### Screening crystals of space group C2 by minimum direct gap

Of 12 crystals of space group C2, we looked for one with a minimum direct gap of 1.083 eV to within 0.100 eV, calculating the minimum direct gap with PBE in GPAW 26.7.0 for one candidate at a time. The table gives the mean atomic mass of each candidate, known in advance.

```
candidate,mean atomic mass (u)
SiSn2PbO8,50.1
Zn2GeP2Br2,60.7
Te5Se,119.5
CdHg2Te3,149.4
Pb6Te3Se2S,151.3
Al2Cu2TeSe3,68.2
SnO2,50.2
GeO2,34.9
Lu2TaNbO8,62.6
MgHg3Ge2Se8,100.2
Al2Au2TeSe3,101.6
Al2Ag2TeSe3,79.3
```

For crystals of space group C2, a higher mean atomic mass had mostly come with a smaller minimum direct gap in earlier results, so the search followed that trend.

The search began with Zn2GeP2Br2, at 0.658 eV. The result was below the target, so SiSn2PbO8 came next, at a lower mean atomic mass of 50.1 u. It gave 1.094 eV. This was the crystal being looked for, and the search ended there.